The task is to find the biaxial strain in the (001) plane that gives SrSiO3 (cubic perovskite) a volume per atom of 9.53 Å³, to within 0.01 Å³. The volume per atom is calculated with LDA in GPAW 26.7.0. Only the settings -1.5, -1, -0.5 and 0 % can be computed.

The first run, at 0 %, gives 9.58 Å³. The value so far is too high. It is known that stretching a crystal usually gives it more volume. The next setting is therefore -1 %, on the side this points to. It gives 9.48 Å³. A linear estimate from the last two runs puts the target near -0.50 %. We run at -0.5 %, the closest available setting, and obtain 9.53 Å³. This meets the target of 9.53 Å³ within the tolerance. The search stops after three runs.